# Target mean nearest-neighbour distance for Ti2CN (R-3m) through adjustment of the biaxial strain in the (0001) plane

Using PBEsol in Quantum ESPRESSO 7.5, we look for the biaxial strain in the (0001) plane at which the mean nearest-neighbour distance of Ti2CN (R-3m) equals 2.132 Å to within 0.002 Å. The choice is limited to 0, +1, +2 and +3 %. Runs at other settings are not possible.

The search begins at 0 %, with a result of 2.123 Å. The result so far is too low, and stretching a crystal usually moves its atoms apart. On that basis the search continues with +2 %, which returns 2.143 Å. From the last two runs, a linear estimate gives about +0.9 %. At +1 %, the nearest available setting, the result is 2.133 Å. This is within the tolerance, so the search ends here.